## Finding the biaxial strain in the (0001) plane that gives ZnNiSe2 (R-3m) a specified maximum zone-centre phonon frequency without LO shift

This problem asks for the biaxial strain in the (0001) plane that brings the maximum zone-centre phonon frequency without LO shift of ZnNiSe2 (R-3m) to 206 cm⁻¹, within 1 cm⁻¹. Each run is a PET-OMat-S calculation in UPET. Runs are possible at -2.4, -1.6, -0.8 and 0 %, and at no intermediate or other setting.

The initial calculation at -1.6 % yields 209 cm⁻¹. The value is too high, but the direction in which to move is not yet known. A second run is therefore made at -0.8 %, giving 206 cm⁻¹. This lies within the tolerance of the target value, and no further runs are needed.